## How the pressure can be chosen to give TaB2 (P6/mmm) a set Fermi velocity

Using PBE in VASP, we search for the pressure at which the Fermi velocity of TaB2 (P6/mmm) equals 8.614 ×10⁵ m/s to within 0.010 ×10⁵ m/s. The only settings at which we can run the calculation are 0, 2, 4 and 6 GPa.

Starting at 0 GPa, we obtain 8.468 ×10⁵ m/s. The first run was made at one end of the range of settings, and its value came out too low. Only settings on one side of it are left to try, so we turn next to 2 GPa, which gives 8.543 ×10⁵ m/s. A straight line through the last two runs reaches the target at about 3.9 GPa. The nearest available setting is 4 GPa, which gives 8.616 ×10⁵ m/s. That falls within the tolerance, so no further runs are needed, and the search is complete after three runs.